Determination of the biaxial strain in the (001) plane that gives BiS2 (C2/m) a prescribed volume per atom

For BiS2 (C2/m), the biaxial strain in the (001) plane is sought at which the volume per atom equals 22.92 Å³, within 0.06 Å³. Calculations with PBE+D3(BJ), carried out in VASP 6.6.1, provide the answer. Calculations can be performed only at the following settings: -2, -1, 0, +1 and +2 %.

The search begins at 0 %, where the value obtained is 23.21 Å³.

The next run uses -1 % and gives 22.92 Å³. This setting was chosen because the value so far was too high, and stretching a crystal usually gives it more volume. It agrees with the target of 22.92 Å³ within the tolerance, which concludes the search.